# Solving for the strain along [0001] under uniaxial stress at which In2S3 (R-3c) reaches a target volume per atom

Task: find the strain along [0001] under uniaxial stress that brings the volume per atom of In2S3 (R-3c) to 22.48 Å³. The result may deviate by 0.01 Å³. We compute with r2SCAN in VASP 6.6.1. The search is limited to the settings -0.75, 0, +0.75 and +1.5 %.

A run at -0.75 % comes first. It returns 22.24 Å³. The value so far is too low. We know that stretching a crystal usually gives it more volume. The next setting is therefore +0.75 %. It gives 22.40 Å³. A linear estimate puts the target at about +1.50 %. The closest setting we can use is +1.5 %. This yields 22.48 Å³. This matches the target of 22.48 Å³ within the tolerance. The search ends after three runs.